For Al4BiSb3 (P-4m2), the share of Sb replaced by As is sought at which the mean nearest-neighbour distance equals 2.569 Å to within 0.005 Å. The calculations use PET-OMAD-S in UPET. Only the settings 0, 33.3, 50, 83.3 and 100 % are available for runs.

The search begins at 0 %, with a result of 2.679 Å. The first value, obtained at the extreme setting, exceeds the target. Only one side is left open, and the next run, with 33.3 %, gives 2.567 Å. This value meets the tolerance, and no further runs are needed.